Tuning the Grüneisen parameter of TiH2 (fluorite) by share of Ti replaced by Nb

Using PBEsol in Quantum ESPRESSO, we search for the share of Ti replaced by Nb that gives TiH2 (fluorite) a Grüneisen parameter of 1.093, within 0.009. Only the settings 25, 50, 75 and 100 % were available for the calculations.

The search begins at 100 %, with a result of 1.196. Our first run used the outermost setting there is, and the value it gave is too high. That leaves just one side to explore, so we move on to 75 %, which yields 1.145. From the last two runs, a linear estimate gives about 50 %. We take the nearest available setting, 50 %, and obtain 1.088. With this result inside the tolerance, we can stop the search.